**Finding the biaxial strain in the (0001) plane that gives Ga2InN3 (R3) a target strain normal to the plane**

Here we search for the biaxial strain in the (0001) plane that brings the strain normal to the plane of Ga2InN3 (R3) to 0.85 % within 0.20 %, using SevenNet-0 in SevenNet 0.13.0. Our choice is restricted to -2.4, -1.2, +1.2 and +2.4 %, because these are the only settings at which a run can be done.

We begin with +2.4 %, which gives -1.74 %. At this point the value is too low. Recall that a crystal that is stretched in a plane usually gets thinner across it. Following this, we move to +1.2 %, which gives -0.86 %.

Fitting a straight line through the last two results gives about -1.1 %. The next run is at -1.2 %, as close as we can get, and it gives 0.84 %. That is within the tolerance, and the search ends here.

All the runs above appear in the table below, in the order in which they were performed.

```
strain (%)  normal strain (%)
2.4                     -1.74
1.2                     -0.86
-1.2                     0.84
```